Calculations with G0W0@PBEsol in VASP 6.6.1 are used to find the biaxial strain in the (0001) plane at which the band gap of HfSe2 (CdI2 type) equals 0.97 eV within 0.01 eV. The structures used here had earlier been relaxed with PBE+D3(BJ). The available settings are 0, +1, +2 and +3 %. No other setting can be run.

First, 0 %: the run gives 0.84 eV. The opening run, at the extreme setting, gave a value below the target. That leaves settings on a single side, and +2 % came next, with a result of 0.97 eV. Since the result is within the tolerance, the search ends.